## A target surface energy among films with (11-20) faces

Among 13 films with (11-20) faces, we look for one with a surface energy of 0.426 J/m², to within 0.090 J/m². Each candidate is calculated in turn with SevenNet-l3i5, using SevenNet. The following table lists the mean nearest-neighbour distance for each candidate, taken from earlier calculations.

| candidate | crystal structure | film | mean nearest-neighbour distance (Å) |
|---|---|---|---|
| AlBN2(11-20) | P3m1 | 4.3 Å | 1.584 |
| PbClF(11-20) | P6_3/mmc | 6.4 Å | 2.514 |
| HfNbC2(11-20) | P-6m2 | 8.0 Å | 2.182 |
| AlGaCu2O4(11-20) | P-3m1 | 7.3 Å | 1.861 |
| La2MgMnO6(11-20) | R-3 | 11.0 Å | 2.017 |
| Ga3In2As5(11-20) | R3m | 4.2 Å | 2.473 |
| PbSb2O6(11-20) | P-31m | 5.4 Å | 1.991 |
| CoNiSbAs(11-20) | P3m1 | 7.4 Å | 2.364 |
| NbVC(11-20) | P3m1 | 4.5 Å | 2.023 |
| AlGa2As2P(11-20) | P3m1 | 4.0 Å | 2.370 |
| Ga2CO(11-20) | P3m1 | 5.0 Å | 1.934 |
| ZrHfCN(11-20) | R3m | 8.1 Å | 2.197 |
| Al4GaSb3P2(11-20) | R3m | 8.3 Å | 2.509 |

We are guided by earlier results for films with (11-20) faces, in which those with a larger mean nearest-neighbour distance mostly show a lower surface energy.

Our first choice is PbClF(11-20). The result is 0.283 J/m². Too low. The next candidate, Ga3In2As5(11-20), has a smaller mean nearest-neighbour distance of 2.473 Å and gives 0.392 J/m². So this is the crystal in question, and no further candidates need to be checked.